### Search among crystals that contain indium for a target shear modulus

The task is to find, among 12 crystals that contain indium, one with a shear modulus of 34 GPa within 2 GPa. The shear modulus is calculated with SevenNet-0+D3(BJ) in SevenNet 0.13.0, candidate by candidate. Earlier calculations have already provided the volume per atom of every candidate:

```
candidate  structure  volume per atom (Å³)
In4Se3S3        P2/m                 23.96
AlIn2AsN2         Cm                 17.57
TaIn2SbO8         Cm                 13.01
Sc4InN5         Immm                 11.44
Ga3InSe4        P3m1                 25.97
In8As3P5          Pm                 26.36
In2BiSb        P-4m2                 36.72
ZnIn2Se4        Aem2                 26.77
InTe             R3m                 35.38
AlInO3            Cm                 11.25
AlIn3O6           R3                 11.79
AlGa2InO6      P-3m1                 10.79
```

Among crystals that contain indium, a larger volume per atom has mostly gone with a lower shear modulus in earlier results, and the choice follows this.

1. AlIn2AsN2 comes first and gives 23 GPa.
2. Since the value is too low, we pick AlIn3O6, whose volume per atom is smaller at 11.79 Å³. The result is 66 GPa.
3. The last two results, joined by a straight line, point to a volume per atom near 16.09 Å³. Among those left, TaIn2SbO8 at 13.01 Å³ is closest, and it gives 33 GPa.

This crystal is therefore the one looked for. Search complete after three runs.